The goal is to find which of 11 crystals of three elements has a mean nearest-neighbour distance of 2.8710 Å, within 0.0500 Å. The mean nearest-neighbour distance is calculated with WC in SIESTA, one candidate at a time.

Each candidate has a known mean atomic mass. These values are given below.

```
candidate	structure	mean atomic mass (u)
Zr2InC	P6_3/mmc	77.3
InAg4Bi	R3	125.9
InAg2Au	Heusler	131.9
HfSiO4	P-3m1	45.1
K2SnCl6	Fm-3m	45.5
LiLuF4	I4_1/a	43.0
ZrSiO4	I4_1/amd	30.6
Ta2NbC3	Ima2	81.8
AuPdSn8	C222	125.3
K3I2Br	P-3m1	75.2
ZnIn2O4	spinel	51.3
```

We use a trend to guide the search. For crystals of three elements, earlier results link a higher mean atomic mass to a larger mean nearest-neighbour distance in most cases.

1. For the first run, I chose Ta2NbC3. Its calculated mean nearest-neighbour distance is 2.1526 Å.
2. The value lies below the target. A crystal with a higher mean atomic mass is therefore next. This is InAg2Au, at 131.9 u. The result is 2.8571 Å.

The result lies within the tolerance. This crystal is the answer, found after two runs.